Which of 13 crystals that contain nickel has a phonon-limited resistivity at 300 K of 5.69 μΩ cm, within 1.00 μΩ cm? The phonon-limited resistivity at 300 K is calculated for one candidate at a time with PBEsol in the unnamed code. Earlier calculations give the Drude plasma energy of each candidate:

```
candidate     structure  Drude plasma energy (eV)
LaNi2       cubic Laves                       3.7
GaNiCu             P3m1                       5.9
NiW3         Cu3Au type                       7.0
HfNiRuSi2         I-4m2                       4.7
In2Ni3Pd          P-6m2                       3.7
Al3Ni2            P-3m1                       5.4
Sr2NiCuAs2        P-6m2                       3.3
Al3Ni2Pt         P4/mmm                       6.6
Ga3Ni2            P-3m1                       5.5
AlGaNi2         Heusler                       7.3
TiAl2Ni          P4/mmm                       4.3
AlNi             P4/mmm                       7.2
BaNiCu2             R3m                       4.6
```

Earlier results for crystals that contain nickel show that those with a higher Drude plasma energy mostly have a lower phonon-limited resistivity at 300 K. This guides the choice.

First calculated: GaNiCu, at 9.14 μΩ cm. Since the value is above the target, a candidate with a higher Drude plasma energy follows: Al3Ni2Pt, at 6.6 eV. Result: 11.49 μΩ cm. Al3Ni2Pt does not follow the rule of thumb: its result moved away from the target. Other factors besides Drude plasma energy play a part. Since the value is above the target, a candidate with a higher Drude plasma energy follows: AlNi, at 7.2 eV. Result: 5.55 μΩ cm. This is the crystal sought, and the search ends.